Our question is this: which shear strain between [1-100] and [0001] brings the minimum direct gap of Si3N4 (P31c) to 4.72 eV, to within 0.01 eV? To find out, we run calculations with PBE in GPAW. The available settings are 0, +1.5, +3 and +4.5 %, and runs can only be done at these values.

We start at +3 % and get 4.65 eV.

We are below the target, and one run is not enough to know the direction. So the next run is at +4.5 %, and it gives 4.59 eV.

If we draw a straight line through the last two results, it hits the target at about +1.3 %. We run the nearest available setting, +1.5 %, and get 4.69 eV.

With a straight line through the two latest results, we expect the target near +0.6 %. The nearest setting we have is 0 %, and there we get 4.72 eV.

Good, that lies within the tolerance of the target value. The search ends here.